### Search over strain along [1-100] under uniaxial stress for a target bulk modulus in Li3N (P6_3/mmc)

At which strain along [1-100] under uniaxial stress does the bulk modulus of Li3N (P6_3/mmc) reach 70.89 GPa, within 0.60 GPa? Calculations with PBEsol in Quantum ESPRESSO answer this. Sampling is restricted to -3, -1.5, 0, +1.5 and +3 %, with nothing in between.

First run: 0 %, giving 68.66 GPa. One point cannot show which way raises the value, so a second run is made at -1.5 %: 70.89 GPa. After two runs, -1.5 % gives 70.89 GPa, which meets the target of 70.89 GPa.